### Screening crystals of three elements for a chosen maximum zone-centre phonon frequency without LO shift

The search covers 9 crystals of three elements, with a maximum zone-centre phonon frequency without LO shift of 309 cm⁻¹, within 30 cm⁻¹, as the aim. One candidate at a time is calculated with r2SCAN in VASP 6.6.1. Earlier calculations supply the bulk modulus of the candidates, which the table below collects.

\begin{tabular}{lrr}
\hline
candidate & structure & bulk modulus (GPa) \\
\hline
Ca3PbO & Pm-3m & 58 \\
MnNi2Sb & Heusler & 149 \\
Bi2SeO2 & I4/mmm & 87 \\
CdGeAs2 & I-42d & 61 \\
AlBN2 & P3m1 & 261 \\
Ga4SbAs3 & P-43m & 67 \\
AlB3N4 & Amm2 & 314 \\
GaBP2 & R3m & 113 \\
Y2GaN3 & I4/mmm & 162 \\
\hline
\end{tabular}

Earlier results for crystals of three elements show that those with a higher bulk modulus mostly have a higher maximum zone-centre phonon frequency without LO shift. The choice of candidate follows this rule. For AlB3N4, the first candidate, the maximum zone-centre phonon frequency without LO shift comes out as 1083 cm⁻¹. Too high. Moving to a lower bulk modulus, the next candidate is GaBP2 (113 GPa), which gives 730 cm⁻¹. Since the result is too high, Ca3PbO is taken next, with its lower bulk modulus of 58 GPa. It gives 295 cm⁻¹. This is the crystal in question, and no further candidates need be examined.